Which of 13 crystals that contain germanium has a Young's modulus of 72.48 GPa, within 7.00 GPa? The Young's modulus is calculated with HSE06 in the unnamed code, one candidate at a time.

Previous calculations provide the volume per atom for each candidate, shown in the table.

```
candidate       structure  volume per atom (Å³)
ZrMnIrGe            F-43m                 14.79
CoGe2              I4/mcm                 13.44
HfMnIrGe            F-43m                 14.63
Sr6SiGeO2          P4/mmm                 25.59
Si2Ge3SnN8             Pm                 12.27
TiGeN2O                Cc                 15.34
MnCd2Re5Ge4          Cmmm                 17.90
Ti4Ni3PtGe4         P-43m                 15.39
Ti4NiPt3Ge4         P-43m                 16.73
ZrTi3Ni4Ge4         P-43m                 15.18
FeCoRuGe            F-43m                 12.62
WMoSiGe3             Amm2                 14.49
Zn2Ge        antifluorite                 18.20
```

Earlier results for crystals that contain germanium show that those with a larger volume per atom mostly have a lower Young's modulus. This guides the choice of candidates.

First run: Ti4NiPt3Ge4, giving 200.02 GPa. Above the target. Next is Zn2Ge, whose volume per atom is larger at 18.20 Å³, with a result of 69.80 GPa. Zn2Ge reaches 69.80 GPa, close enough to 72.48 GPa, and the search ends after two runs.